Search over pressure for a given mean nearest-neighbour distance of In3Cu2Ag5 (Pm)

For In3Cu2Ag5 (Pm), the pressure is varied until the mean nearest-neighbour distance is within 0.0020 Å of 2.7507 Å. The runs use PBE in the unnamed code. No runs can be made at settings other than 0, 1.5, 3 and 6 GPa.

A first run at 0 GPa yields 2.7604 Å. So far the result is too high. It is known that pressure usually brings the atoms closer together. This points to 3 GPa as the next setting, and it gives 2.7371 Å. A straight line through the last two runs reaches the target at about 1.2 GPa. The nearest available setting is 1.5 GPa, which gives 2.7503 Å. This is within the tolerance, and the search ends here.